We seek the strain along [100] under uniaxial stress at which the volume per atom of CoNiSi4 (P4/mmm) comes to 12.52 Å³, within 0.01 Å³. Each run is a calculation with PBEsol in VASP. Only the settings -2.4, -1.6, -0.8 and 0 % can be computed.

The search starts at 0 %, where the value is 12.64 Å³. The current value is too high. Since stretching a crystal usually gives it more volume, the setting should move accordingly. The next run uses -0.8 %. Its value is 12.59 Å³. A linear estimate from the last two runs puts the target near -1.92 %. We run at -1.6 %, the closest available setting, and obtain 12.56 Å³. A straight line through the last two runs reaches the target at about -2.67 %. The nearest available setting is -2.4 %, and it gives 12.52 Å³. This lies within the tolerance. The search ends here.